# Adjusting the share of In replaced by Al to set the bulk modulus of In2SbP (Cm)

This search aims to find the share of In replaced by Al at which In2SbP (Cm) attains a bulk modulus of 54 GPa, to within 1 GPa, using PBE calculations in the unnamed plane-wave code. Only the settings 0, 25, 50 and 75 % were available for the calculations, and any answer must be drawn from them.

At 0 %, the initial run gives 46 GPa.

With the first run at a limit of the range and its value too low, the search could move in one direction only. It turned next to 25 %, and the result was 48 GPa.

The previous step moved toward the target without reaching it, so we continue to 50 %, which yields 54 GPa.

The result falls within the tolerance, which ends the search after three runs.